BeSe (zinc blende): adjusting pressure to reach a set minimum direct gap

This search aimed to find the pressure that brings the minimum direct gap of BeSe (zinc blende) to 6.280 eV, within 0.010 eV. All runs used G0W0@PBE in VASP 6.6.1. Structure relaxation had been done in advance, with PBEsol. Only the settings 0, 4, 8 and 12 GPa were available for the runs.

At 12 GPa, the first calculation gave 6.300 eV.

After the first run at the end of the range gave too high a value, the only settings left were on one side of it. We ran 4 GPa next. The result was 6.192 eV.

The target lay between the results at 4 GPa and 12 GPa, so the next run was at 8 GPa, between the two. It gave 6.275 eV.

This was within the tolerance, so the search ended after three runs.